I want the biaxial strain in the (10-10) plane at which the density of Al2PN (P3m1) reaches 2.710 g/cm³, within 0.006 g/cm³. I calculate it with PBEsol in VASP. I have no settings other than -1.2, 0, +1.2 and +2.4 % to work with.

At +2.4 % the result is 2.668 g/cm³. So far the result is too low. I know that stretching a crystal usually lowers its density. That points to 0 %, and there I got 2.749 g/cm³.

From a straight line through the last two runs: about +1.2 %. Next run at +1.2 %, the closest I can use. Result: 2.709 g/cm³. That is within the tolerance, so I stop here.